We determine the biaxial strain in the (010) plane at which the mean nearest-neighbour distance of B2AsN (C2/m) reaches 1.6139 Å within 0.0020 Å, using PBEsol calculations in VASP. Runs are available at -3, -1.5, 0, +1.5 and +3 % and at no intermediate values.

We start at +1.5 % and obtain 1.6378 Å. Because stretching a crystal usually moves its atoms apart, a result that is too high points to -1.5 % as the next setting. This run gives 1.6197 Å. The linear estimate from the last two runs is about -2.5 %. At -3 %, nearest to it, the result is 1.6140 Å. Since this matches the target of 1.6139 Å within the tolerance, no further runs are needed.

Below, the runs appear in the order in which they were made.

| strain (%) | mean nearest-neighbour distance (Å) |
|---|---|
| 1.5 | 1.6378 |
| -1.5 | 1.6197 |
| -3 | 1.6140 |